The search covers 10 crystals of two elements. Sought: a density of 4.57 g/cm³ within 0.20 g/cm³, calculated with PBE in ABINIT, one candidate per run. Listed below, the mean atomic mass of every candidate, known beforehand.

\begin{tabular}{lrr}
\hline
candidate & structure & mean atomic mass (u) \\
\hline
ScN & rock salt & 29.5 \\
Si2Ge & P3m1 & 42.9 \\
YCu & CsCl type & 76.2 \\
AlNi & P4/mmm & 42.8 \\
SnO2 & P3\_121 & 50.2 \\
TiPt & Pmma & 121.5 \\
BSb & I4/mmm & 66.3 \\
SnC & zinc blende & 65.4 \\
GaNi & CsCl type & 64.2 \\
MoSi2 & I4/mmm & 50.7 \\
\hline
\end{tabular}

Earlier results for crystals of two elements show that a higher mean atomic mass mostly goes with a higher density. This guides the choice of the next candidate.

For ScN, calculated first, the result is 4.26 g/cm³.

Being below the target, this result points to a crystal with a higher mean atomic mass. Si2Ge, whose mean atomic mass is 42.9 u, gives 3.33 g/cm³.

Si2Ge does not follow the rule of thumb: its result is further from the target. Other factors besides the mean atomic mass play a part. A higher mean atomic mass should raise the result. Candidate SnO2 (50.2 u) gives 4.52 g/cm³.

This crystal is the one sought. Search complete.